The task is to find the biaxial strain in the (100) plane at which ThCN (C2/m) has a band gap of 1.465 eV, to within 0.070 eV. The calculations use LDA in VASP 6.6.1. These calculations start from structures relaxed with r2SCAN. Only the settings -2, -1, 0, +1 and +2 % are available for runs.

The search begins at -2 %, with a result of 0.967 eV.

The first result, taken at an end of the range, was too low. This leaves only one direction open. Running with -1 % gives 1.129 eV.

From the last two runs, a linear estimate gives roughly +1.1 %. The nearest setting is +1 %, with a result of 1.690 eV.

The linear estimate from the last two runs is about +0.2 %. We use the closest setting, 0 %, and get 1.323 eV.

No available setting meets the target of 1.465 eV. It lies between the results for the neighbouring settings 0 % and +1 %, but both miss the tolerance. The best of the two is 0 %, which gives 1.323 eV. Linear interpolation places the target near +0.4 %.